Among 12 crystals that contain hafnium, the one with a bulk modulus of 202 GPa, within 6 GPa, is sought. The bulk modulus is calculated for one candidate at a time, with MACE-MPA-0+D3(BJ) in MACE. Earlier work provides volume per atom for each candidate, as listed in the following table.

| candidate | structure | volume per atom (Å³) |
|---|---|---|
| CaHfAl2O6 | P4/mmm | 9.77 |
| Hf2TiSe3S3 | P3m1 | 21.77 |
| Zr5HfSi2O16 | I-4m2 | 10.80 |
| HfTiO4 | Pmc2_1 | 18.91 |
| HfSiGe2O8 | Cmmm | 9.77 |
| HfTiPb2O6 | Fm-3m | 13.19 |
| HfSiC2 | P6_3mc | 13.16 |
| ZrHfGe2O8 | I-4m2 | 11.87 |
| Ba4Zr3HfO12 | Im-3m | 15.04 |
| Zr3Hf3S2N6O | Cm | 13.29 |
| HfTeO4 | Cmmm | 13.47 |
| HfGeO4 | P2_1/c | 10.94 |

Earlier results are available for crystals that contain hafnium. They show that those with a larger volume per atom mostly have a lower bulk modulus, and the candidates are chosen accordingly.

For HfTiO4, taken first, a bulk modulus of 89 GPa is found. The result is too low. A smaller volume per atom is therefore sought. ZrHfGe2O8 is chosen (11.87 Å³), and it gives 204 GPa. This crystal meets the requirement. The search is finished after two runs.